Which of the films that contain chlorine has the wanted ionisation energy

Among 12 films that contain chlorine, one with an ionisation energy of 7.43 eV, within 0.10 eV, is sought. Calculations with PBE0@PBE in GPAW 26.7.0 are run one candidate at a time. These calculations start from structures relaxed with a different method, PBEsol. The table below shows the band gap for each candidate. The values come from earlier calculations.

```
candidate          crystal structure                    film  band gap (eV)
Ca2BrCl3(11-20)                P-6m2                  11.8 Å            6.1
RbBa2PCl2(11-20)               P-6m2                   6.7 Å            1.7
BaSrH2Cl2(100)                     –  9 Å, Sr at the surface            5.9
BaCaH2Cl2(100)                     –  9 Å, Ca at the surface            5.9
ZnCl2(100)                    Pna2_1                   6.4 Å            6.7
KCl(001)                   rock salt                  12.5 Å            7.0
Rb2K3Cl5(010)                   C2/m                   5.3 Å            6.2
LiAgCl2(11-20)                  R-3m                   5.6 Å            4.5
Rb4HCl3(110)                  P4/mmm                   6.5 Å            4.6
BaCSNCl(010)                  P2_1/m                   6.9 Å            5.7
BaPbH2Cl2(100)                     –  9 Å, Pb at the surface            3.6
Rb2LiRhCl6(10-10)              P-3m1                  17.9 Å            4.1
```

We choose candidates using a trend in earlier results for films that contain chlorine. In these, the ionisation energy is mostly higher when the band gap is larger. First, RbBa2PCl2(11-20) is calculated. The result is 3.17 eV. This is too low, so the next candidate has a larger band gap: Rb2K3Cl5(010), with 6.2 eV. It gives 6.96 eV. By a linear estimate, the target needs a band gap of about 6.8 eV. Among the remaining crystals, ZnCl2(100) is closest at 6.7 eV. Its result is 8.89 eV. The search ends without a match. From the results so far and the search rule, the wanted crystal should have a band gap between 6.2 eV and 6.7 eV. No untried candidate lies in that range. The closest result was that of Rb2K3Cl5(010), at 6.96 eV.